Goal: find the pressure at which NaS (P6_3/mmc) has a volume per atom of 20.0 Å³ within 0.2 Å³, using PBE calculations in VASP 6.6.1. Runs are possible only at 0, 2, 4 and 6 GPa.

A first calculation at 0 GPa returns 22.6 Å³.

Next is 2 GPa, chosen because pressure lowers the volume per atom and the value so far is too high. It gives 21.1 Å³.

From the last two results, a straight line suggests roughly 3.5 GPa. The nearest choice is 4 GPa, which gives 20.0 Å³.

The target of 20.0 Å³ is met within the tolerance, and the search is complete after three runs.